## Finding the pressure that gives Ti2SnPb3O9 (Cmmm) a set volume per atom

Find, with r2SCAN in VASP 6.6.1, the pressure that gives Ti2SnPb3O9 (Cmmm) a volume per atom of 12.499 Å³ within 0.020 Å³. Runs are possible only at 0, 1.5, 3 and 4.5 GPa.

The first run, at 0 GPa, gives 12.713 Å³.
Value too high. Since pressure lowers the volume per atom, next: 3 GPa, giving 12.508 Å³.
The result is close enough to 12.499 Å³, so the search is complete after two runs.